# Density as a selection criterion within crystals that contain tellurium

The aim is to find, among 10 crystals that contain tellurium, a crystal whose density is 3.76 g/cm³ to within 0.10 g/cm³. The density was computed with PBE+D3(BJ) in GPAW, one candidate at a time. The table below lists the mean atomic mass of each candidate, which is already known.

```
candidate           mean atomic mass (u)
CdPbTeSe (R3m)                       132
Mo4Te2Se3S3 (P3m1)                    81
W4Te7Se (Pm)                         142
ScPTe2Se2 (P-6m2)                     82
ZrTiSn2Te8 (P2/m)                    116
CrGeTe3 (R-3)                        101
Sn2TeSe2S (P3m1)                      93
Mo4Te7S (Pm)                         109
Al4Te2SeS (P3)                        59
Zn3TeSeS (P3m1)                       72
```

Earlier results for crystals that contain tellurium show that those with a higher mean atomic mass mostly have a higher density. We use this to guide the choice of candidates. Starting with ZrTiSn2Te8, we obtain a density of 6.59 g/cm³. The value lies above the target. A crystal with a lower mean atomic mass is therefore next: Al4Te2SeS, whose mean atomic mass is 59 u. It gives 3.72 g/cm³. This crystal therefore meets the requirement, and no further candidates need to be calculated.